**Finding the biaxial strain in the (0001) plane that sets the volume per atom of GeSb2Te4 (R-3m)**

For GeSb2Te4 (R-3m), the biaxial strain in the (0001) plane is changed until the volume per atom is 30.203 Å³, within 0.040 Å³. All runs are done with PET-OMat-S in UPET. Only the values -2.4, -1.2, 0, +1.2 and +2.4 % can be sampled in the calculations.

The search begins at 0 %, which gives 29.987 Å³. The last value was too low. It is known that stretching a crystal usually gives it more volume. This points to +2.4 % as the next setting. The run gave 30.399 Å³.

A linear estimate from the last two runs puts the target near +1.3 %. The closest setting is +1.2 %. It gives 30.186 Å³. The value is within the tolerance. No further runs are needed. The search took three runs.

All runs described above are listed below in the order they were made.

```
strain (%)	volume per atom (Å³)
0	29.987
2.4	30.399
1.2	30.186
```